Among 12 crystals of space group P3m1, we look for a Young's modulus of 95 GPa, within 7 GPa, and run SevenNet-0 in SevenNet on one candidate at a time. The following table collects the mean nearest-neighbour distance of the candidates, taken from earlier calculations.

```
candidate,mean nearest-neighbour distance (Å)
Mg4Zn3NiO8,1.99
ZnInNiSb,2.59
Al2CuIr,2.49
ScAl2GaN4,1.94
Mn2HgTe2Se,2.68
ZrSi5C6,1.91
In6AsP5,2.58
InNi2AuBi,2.64
Zr4Hf2B5C,2.41
ZnIn6SiN8,2.00
GaIn2Sb3,2.79
WSiC2,1.93
```

The search draws on earlier results for crystals of space group P3m1, in which the Young's modulus is mostly lower where the mean nearest-neighbour distance is larger.

1. The first candidate is In6AsP5, and its Young's modulus comes out as 71 GPa.
2. Since the value lies below the target, we choose a smaller mean nearest-neighbour distance and calculate Al2CuIr (2.49 Å), which gives 93 GPa.

That matches the target of 95 GPa, and the search stops after two runs.